This search goes through 13 crystals of space group R3m to find a maximum zone-centre phonon frequency without LO shift of 812 cm⁻¹, within 30 cm⁻¹. We calculate the maximum zone-centre phonon frequency without LO shift with PBEsol in Quantum ESPRESSO for one crystal at a time. Earlier calculations provide the following values of the mean nearest-neighbour distance for the candidates.

| candidate | mean nearest-neighbour distance (Å) |
|---|---|
| ZnAlPS | 2.3138 |
| Hf2GeN4 | 1.9711 |
| ZnAlAsS | 2.3546 |
| CdHgAsBr | 2.6343 |
| ZnCdSe2 | 2.4897 |
| YGaN2 | 2.0287 |
| Al2BiAs | 2.5368 |
| ZnCdSeS | 2.4386 |
| HfNbC | 2.1954 |
| CsGeCl3 | 2.6900 |
| NaAsCO | 1.7671 |
| HfGeO3 | 1.9948 |
| GaBN2 | 1.6493 |

The choice follows a trend from earlier results for crystals of space group R3m: those with a larger mean nearest-neighbour distance mostly have a lower maximum zone-centre phonon frequency without LO shift.

For CsGeCl3, the first candidate, the calculated maximum zone-centre phonon frequency without LO shift is 168 cm⁻¹. This is too low, so the next candidate has a smaller mean nearest-neighbour distance: HfNbC, with 2.1954 Å. It gives 642 cm⁻¹. A linear estimate gives a mean nearest-neighbour distance of about 2.0180 Å. YGaN2 comes nearest among the remaining candidates, with 2.0287 Å, and its result is 645 cm⁻¹. Since the value is too low, we choose Hf2GeN4, with a smaller mean nearest-neighbour distance of 1.9711 Å. The calculation gives 823 cm⁻¹. This crystal is therefore the one the search looks for.